Selecting from films with (010) faces by surface energy

The task was to identify, among 10 films with (010) faces, a crystal with a surface energy of 1.47 J/m² ± 0.07 J/m². I calculated candidates one by one using MACE-MPA-0+D3(BJ) in MACE 0.3.16. The table below gives the mean nearest-neighbour distance of each candidate, taken from earlier calculations.

\begin{tabular}{lrrr}
\hline
candidate & crystal structure & film & mean nearest-neighbour distance (Å) \\
\hline
TiGeO4(010) & Cmmm & 9.6 Å & 1.8836 \\
TaAlO4(010) & Pbcn & 17.1 Å & 1.8605 \\
ScAlN2(010) & C2/m & 7.6 Å & 2.0257 \\
ZrHfO4(010) & Cmmm & 10.4 Å & 2.0432 \\
In2O3(010) & Pbcn & 5.6 Å & 2.1087 \\
Al5GaAs4P2(010) & Cm & 18.0 Å & 2.3803 \\
CaCl2(010) & Pnnm & 9.6 Å & 2.6833 \\
GaAlN2(010) & Cm & 7.9 Å & 1.8671 \\
BiSI(010) & Pnma & 6.2 Å & 2.7244 \\
NaSc2AgO4(010) & C2/m & 8.0 Å & 2.0752 \\
\hline
\end{tabular}

Earlier results for films with (010) faces link the two properties: a larger mean nearest-neighbour distance mostly means a lower surface energy. I pick the candidate accordingly.

1. I started with NaSc2AgO4(010) and obtained 1.57 J/m².
2. To bring the value down, I picked In2O3(010), with a larger mean nearest-neighbour distance (2.1087 Å), and got 1.52 J/m².

That matches the target of 1.47 J/m² within the tolerance, so this is the crystal I was after.